**Screening crystals that contain holmium by their formation energy**

In this example we search among 13 crystals that contain holmium. The goal is a formation energy of −2.43 eV/atom, within 0.10 eV/atom. We run PBE+U calculations in VASP, one candidate after another.

The next table shows one known value per candidate. It is the volume per atom, taken from earlier calculations.

```
candidate    structure  volume per atom (Å³)
Gd2Ho3Mn15        R-3m                  17.4
Ho3V2Bi3O14       R-3m                  13.5
Gd3Ho2Ga3     P6_3/mcm                  26.6
Eu3Ho5Ga3Fe     P6_3mc                  26.9
Gd4HoTl3        I4/mcm                  30.0
GdHo2Fe2Ge7       Amm2                  18.6
BaHoFe2O5         Pmma                  13.4
Ho2V2O7          Fd-3m                  11.7
Gd2Ho4AlNi2       Immm                  24.8
HoMn4Cr3O12       Im-3                  10.5
HoNiO3            Pnma                  10.9
Ho2NiRuO6       P2_1/c                  11.4
EuHoNi8B2       P6/mmm                  12.6
```

Earlier work on crystals that contain holmium gives us a hint. If the volume per atom is larger, the formation energy is mostly higher as well. We follow this hint when choosing.

The search starts at BaHoFe2O5. There the formation energy is −2.60 eV/atom.

This falls short of the target. Next we look for a larger volume per atom. We take Ho3V2Bi3O14, whose volume per atom is 13.5 Å³. It yields −2.47 eV/atom.

That is a match. The crystal meets the target of −2.43 eV/atom, and the search ends after two runs.